Among 9 crystals that contain cadmium we look for a crystal whose volume per atom is 13.84 Å³ to within 0.70 Å³. Each candidate is calculated separately with PBE, using CP2K.

The mean atomic mass of each candidate is already known and listed below.

```
candidate          mean atomic mass (u)
Cd2SnTe3 (I4/mmm)                 121.1
K4CdP2 (R-3m)                      47.2
CdO (P4_2/mnm)                     64.2
Ba2CdOsO6 (Fm-3m)                  67.3
Cd2HgSeS2 (P3m1)                   94.8
Cd3Se2S (P-3m1)                    87.9
MgCdSe2O8 (C2/m)                   35.2
CdSi2SnO7 (C2)                     36.3
Cd8TeSe3S4 (P3m1)                  87.0
```

For crystals that contain cadmium, earlier results indicate that a higher mean atomic mass mostly goes with a larger volume per atom. The search uses this relation. The calculation for K4CdP2, the first candidate, gives a volume per atom of 37.00 Å³. The value is too high. Moving to a lower mean atomic mass, we calculate MgCdSe2O8, whose mean atomic mass is 35.2 u, and obtain 14.09 Å³. This matches the target of 13.84 Å³ within the tolerance. The crystal sought has been found.